## Searching crystals of space group Pm for a given band gap

Of 13 crystals of space group Pm, one is sought whose band gap is 2.99 eV, within 0.10 eV. Runs use PBE in CP2K, one candidate after another. Crystal structures were relaxed with PBEsol before these calculations. Each candidate's mean atomic mass is known beforehand. The values are as follows.

| candidate | mean atomic mass (u) |
|---|---|
| NbMo2CN2 | 54.1 |
| CuSiH2O4 | 19.7 |
| MgCd3O4 | 53.2 |
| Ta3NbSe10 | 101.8 |
| CoPdSi | 64.5 |
| HfCoSiGe | 84.5 |
| ZrGe3O8 | 36.4 |
| MgZn7Se8 | 69.6 |
| AlGa2InBi2As2 | 106.1 |
| PtSn3Te2Se3S3 | 95.0 |
| BaSr2PbHF7 | 54.5 |
| ZrTi3O8 | 30.2 |
| In6SbAsP4 | 84.1 |

Among crystals of space group Pm, a higher mean atomic mass has mostly gone with a smaller band gap in earlier results. The search uses this as a guide, within crystals of space group Pm. PtSn3Te2Se3S3 is calculated first and gives 0.00 eV. Since the value is too low, ZrTi3O8 is chosen for its lower mean atomic mass of 30.2 u. Its result is 2.92 eV. This crystal is the one sought. The search is complete after two runs.